Screening crystals that contain aluminium for a set effective electron mass

Which of 15 crystals that contain aluminium has an effective electron mass of 0.473 mₑ, within 0.010 mₑ? We calculate the effective electron mass with LDA in GPAW, one candidate at a time. The crystal structures had been relaxed beforehand with PBEsol.

Here are the values of minimum direct gap for the candidates, known from earlier calculations.

```
candidate           minimum direct gap (eV)
ScAlN2 (P-4m2)                         2.81
Al2AsP (F-43m)                         1.31
Al2Ga3InN6 (P31m)                      2.20
AlGa2InO6 (Cm)                         1.93
Al8As5P3 (Pm)                          1.26
Al12BiSb4AsP6 (Cm)                     0.42
AlGa5N6 (Cm)                           2.25
AlGaIn2O6 (Cm)                         1.51
AlInO3 (R3c)                           2.39
Al2Ga3InP6 (P-4m2)                     1.32
AlInCu2Te4 (I-4)                       0.43
YAl2InO6 (P-3m1)                       2.95
AlGa2N3 (R3)                           2.75
Al2InAsP2 (P3m1)                       1.52
AlGaB2N4 (Amm2)                        3.17
```

We can use what earlier results tell us about crystals that contain aluminium. In these, the ones with a larger minimum direct gap mostly also have a larger effective electron mass, and this steers the search.

Starting with Al12BiSb4AsP6, we find an effective electron mass of 0.147 mₑ. We are too low, which points to a crystal with a larger minimum direct gap. With 2.39 eV, AlInO3 fits, and it gives 0.292 mₑ. The value lies below the target, so we turn to AlGaB2N4, whose minimum direct gap of 3.17 eV is larger. It comes out at 0.478 mₑ. This crystal matches the target of 0.473 mₑ, so the search ends after three runs.